This search looks for the pressure that gives Si3N4 (Fd-3m) a density of 4.08 g/cm³, within 0.01 g/cm³. Each run is a calculation with PBE+D4 in VASP. The calculations could be run only at 0, 4, 8 and 16 GPa.

We start at 16 GPa. The result is 4.22 g/cm³. The value stands too high at this point. Because pressure raises the density, the right move is clear. The search goes to 4 GPa. There it finds 4.08 g/cm³. That is within the tolerance, so the search ends here.